We ask at which biaxial strain in its plane the ionisation energy of CrCl3 (single layer) reaches 6.51 eV, within 0.01 eV, and answer this with PBEsol calculations in GPAW 26.7.0. Runs are available at -1.5, 0, +1.5 and +3 % and at no other settings.

The first run, at 0 %, gives 6.48 eV.

That falls short of the target. To find out which way the setting should move, we ran a second calculation at +3 %, which gives 6.55 eV.

From a straight line through the last pair of results, the target should be reached near +1.3 %. The nearest setting available to us is +1.5 %, and it yields 6.51 eV.

With 6.51 eV at +1.5 %, the target of 6.51 eV is met. The search took three runs.

All of the runs described above are summarised in the following table, in chronological order.

| strain (%) | ionisation energy (eV) |
|---|---|
| 0 | 6.48 |
| 3 | 6.55 |
| 1.5 | 6.51 |